### Tuning the band gap of Si7SnC8 (Pm) through the shear strain between [010] and [100]

Calculations with GFN1-xTB in tblite are used to find the shear strain between [010] and [100] at which Si7SnC8 (Pm) has a band gap of 2.109 eV, to within 0.006 eV. At settings other than 0, +1.5, +3 and +4.5 %, no runs could be done.

The search begins at 0 %, and the result there is 2.164 eV. With the first run at the limit of the range and its value too high, only the settings on the far side were left to try. +3 % came next and gave 2.107 eV. The result lies close enough to 2.109 eV to count as a match, and the search stopped here.